The minimum direct gap across crystals that contain sulfur and the search for a desired value

To identify, among 13 crystals that contain sulfur, a crystal with a minimum direct gap of 3.617 eV to within 0.100 eV, HSE06 calculations in the unnamed plane-wave code are carried out for one candidate after another. All structures had been relaxed beforehand at the r2SCAN level. The table below gives the mean atomic mass of each candidate, which is known in advance.

| candidate | mean atomic mass (u) |
|---|---|
| GaAuSnS4 (I-4) | 73.38 |
| Cu2ZnSnS4 (I-4) | 54.93 |
| Sr2Sb2S3O2 (C2/m) | 60.77 |
| ZrSF2 (P4/mmm) | 40.32 |
| MgCu2SnS4 (I-4) | 49.79 |
| LiGaS2 (I-42d) | 35.20 |
| Na2BeSnS4 (I-4) | 37.74 |
| Cu2GeTeS2 (Imm2) | 65.24 |
| Ga2CuAuS4 (I-4) | 66.03 |
| LiAlS2 (I-42d) | 24.51 |
| MgAg2SnS4 (I-42m) | 60.87 |
| Cd3Se2S (C2/m) | 87.87 |
| LiInS2 (I-42d) | 46.47 |

Which candidate to try is decided with reference to crystals that contain sulfur, for which earlier work shows that a higher mean atomic mass is mostly accompanied by a smaller minimum direct gap.

1. For MgAg2SnS4, the first crystal calculated, the minimum direct gap is 1.641 eV.
2. To raise the result, a candidate with a lower mean atomic mass is needed, and LiGaS2 (35.20 u) is calculated next, giving 4.220 eV.
3. Joining the last two results by a straight line suggests a mean atomic mass near 41.20 u. Among those left, ZrSF2 (40.32 u) is the nearest and gives 2.138 eV.
4. The two most recent results, taken as lying on a straight line, indicate a mean atomic mass of approximately 36.68 u. Na2BeSnS4, with 37.74 u, is closest to this and yields 3.446 eV.

Taken together, the results so far and the rule that guided the search require the sought crystal to have a mean atomic mass between 35.20 u and 37.74 u, yet none of the candidates still untried falls within that interval. The closest result, 3.446 eV, was that of Na2BeSnS4.